Calculations with RPBE+D3 in GPAW are used to search 11 crystals that contain zinc. The target is a band gap of 2.693 eV, with a tolerance of 0.100 eV. One candidate is calculated at a time. The structures used here come from an earlier relaxation with PBE. The mean atomic mass requires no new calculation. The table shows it for every candidate.

```json
[
  {"candidate": "MgZnSe2 (P6_3mc)", "mean atomic mass (u)": 62},
  {"candidate": "LiZnN (half-Heusler)", "mean atomic mass (u)": 29},
  {"candidate": "MgZnAl4O8 (F-43m)", "mean atomic mass (u)": 23},
  {"candidate": "MgZn5O6 (Cm)", "mean atomic mass (u)": 37},
  {"candidate": "ZnBeCdTe3 (P3m1)", "mean atomic mass (u)": 95},
  {"candidate": "ZnHgTeSe (Pmm2)", "mean atomic mass (u)": 118},
  {"candidate": "MgZnSe2 (P3m1)", "mean atomic mass (u)": 62},
  {"candidate": "MgZnSeS (P3m1)", "mean atomic mass (u)": 50},
  {"candidate": "ZnTe (zinc blende)", "mean atomic mass (u)": 96},
  {"candidate": "ZnCdHgTe3 (P3m1)", "mean atomic mass (u)": 127},
  {"candidate": "ZnBeO2 (I-42d)", "mean atomic mass (u)": 27}
]
```

We draw on earlier results for crystals that contain zinc. In these, a higher mean atomic mass usually comes with a smaller band gap. The search is guided accordingly.

1. The starting candidate is MgZnSeS. The value obtained is 1.820 eV.
2. This is too low. The next candidate should have a lower mean atomic mass. We take MgZnAl4O8, with a mean atomic mass of 23 u. It gives 4.411 eV.
3. A straight line through the two latest results suggests a mean atomic mass of about 41 u. Since MgZn5O6 lies nearest, at 37 u, it is calculated next. The value is 1.176 eV.
4. On a linear estimate, the target corresponds to a mean atomic mass of about 30 u. The nearest remaining candidate is LiZnN, with a mean atomic mass of 29 u. It yields 0.531 eV.
5. The rule of thumb fails for LiZnN. Its result lies further from the target. So the mean atomic mass is only a partial guide, and the search continues. Since the result lies below the target, the next candidate should have a lower mean atomic mass. This is ZnBeO2, with 27 u, and its calculation gives 2.708 eV.

The result matches the target of 2.693 eV. This crystal is the one sought.